# Transverse strain of SiO2 (P6_222) as a function of strain along [0001] under uniaxial stress

At which strain along [0001] under uniaxial stress does the transverse strain of SiO2 (P6_222) come to 0.681 %, within 0.070 %? Calculations with r2SCAN, performed in GPAW, are used to answer this. Only the following settings can be evaluated: -1.6, -0.8, +0.8 and +1.6 %.

A first calculation at -0.8 % yields 0.336 %.

The value so far is too low. Since a crystal that is stretched in one direction usually shrinks across it, the next run uses -1.6 %, which gives 0.675 %.

This meets the tolerance, and the search is complete after two runs.